## Which thickness of a hydrogen-capped film with (11-20) faces gives the minimum direct gap we want for SiGe3 (R3m)

The question for this entry: at which thickness of a hydrogen-capped film with (11-20) faces does the minimum direct gap of SiGe3 (R3m) reach 1.26 eV, within 0.03 eV? We answer it with r2SCAN calculations in the unnamed code. Before these calculations, all structures had been relaxed with LDA. Only 5.9, 7.9, 9.8 and 11.8 Å are available as settings for a run.

We start at 5.9 Å and get 1.74 eV. The first run sat at one end of the available range and came out too high, so only settings on one side remain. The next run uses 9.8 Å and gives 1.26 eV. This is within the tolerance, and the search is complete after two runs.